# Matching a target elastic constant C44 within crystals of space group P4mm

To find an elastic constant C44 of 113.14 GPa within 2.00 GPa among 10 crystals of space group P4mm, candidates are calculated one at a time with EAM in LAMMPS 22 Jul 2025. The volume per atom of each candidate, known from earlier calculations, is listed below.

```
candidate     volume per atom (Å³)
Fe2Co3Pd3                   12.742
Co3Pd3Pt2                   13.337
CoCuAg2                     14.545
FeCo2Ni3                    11.094
Fe7Co4Ni3                   11.442
Ag2Au3Pt                    16.531
Fe2Co3Ni3                   11.177
Fe5Co4Ni3Pt2                11.489
Fe2Co3Pt3                   12.380
Co2PdPt                     13.006
```

Previous results for crystals of space group P4mm link a larger volume per atom mostly to a lower elastic constant C44, and the choice is based on this. Fe2Co3Ni3 comes first and gives 107.26 GPa. A smaller volume per atom should raise the result, so FeCo2Ni3 (11.094 Å³) is calculated next, giving 112.35 GPa. This crystal matches the target of 113.14 GPa within tolerance and is the one sought, found after two runs.